### Finding the share of S replaced by Se that gives ZrS2 (single layer) a target mean nearest-neighbour distance

At which share of S replaced by Se does the mean nearest-neighbour distance of ZrS2 (single layer) come to 2.6154 Å, within 0.0070 Å? To answer this, PBE calculations are run in GPAW at several settings. Only the settings 0, 25, 50, 75 and 100 % can be computed.

At 100 %, the first calculation gives 2.7010 Å. With the first run at the edge of the available settings already too high, the search can only continue in one direction. It proceeds to 50 %, where the result is 2.6129 Å. This value matches 2.6154 Å within the tolerance, which ends the search. An interpolation between the runs puts the point of exactly 2.6154 Å at about 51.4 %.